This search goes through 10 crystals of space group P3m1, calculating one density at a time with PET-MAD-S 1.6 in UPET, until one comes within 0.2 g/cm³ of 8.6 g/cm³. The following table shows the known mean atomic mass of each candidate.

| candidate | mean atomic mass (u) |
|---|---|
| ScAl5N6 | 22 |
| InAg | 111 |
| ZrTiTaN3 | 60 |
| SiGe3 | 61 |
| CdHg2Te3 | 149 |
| AlInBiAs | 106 |
| NbVCO | 43 |
| Al5BN6 | 19 |
| AlGa5N6 | 38 |
| CdSnPbSe3 | 113 |

For crystals of space group P3m1, a higher mean atomic mass has mostly gone together with a higher density in earlier results, and this helps us decide which candidate to try.

The first candidate is AlGa5N6, with a density of 5.7 g/cm³. The value lies below the target. We therefore choose a crystal with a higher mean atomic mass, namely InAg (111 u), which gives 8.7 g/cm³. This crystal is the one we were looking for, so the search ends after two runs.